The task is to find the share of Pd replaced by Pt at which Pd2SiGe (Pmn2_1) has a bulk modulus of 155.1 GPa, to within 2.0 GPa. The answer is sought through MACE-MPA-0 calculations in MACE 0.3.16. Runs can be performed only at 25, 50, 75 and 100 %.

At 50 %, the starting point, the result is 143.4 GPa. Since the result is too low and its trend with the setting is not yet known, a further run follows at 100 %, with 170.6 GPa.

A straight line through the last two runs reaches the target at about 72 %. The nearest available setting, 75 %, gives 155.3 GPa. That result lies within the tolerance, and the search is complete.